# Finding the share of In replaced by Al that gives In4AsP3 (I2_12_12_1) a chosen mean nearest-neighbour distance

We seek the share of In replaced by Al at which In4AsP3 (I2_12_12_1) has a mean nearest-neighbour distance of 2.396 Å, within 0.005 Å. The calculations use PBE in the unnamed code. We can run the calculation at 0, 12.5, 62.5, 87.5 and 100 %, and at no other setting.

The search begins at 62.5 %. This gives 2.440 Å. The result exceeds the target. We need a second point to see the trend. At 0 %, the value is 2.594 Å.

A linear estimate puts the target at about 80 %. The closest setting we can use is 87.5 %. This yields 2.410 Å. From the last two runs, a straight line gives about 94 %. We take 100 %, the nearest setting. It returns 2.398 Å. The target of 2.396 Å is met within the tolerance. The search stops here.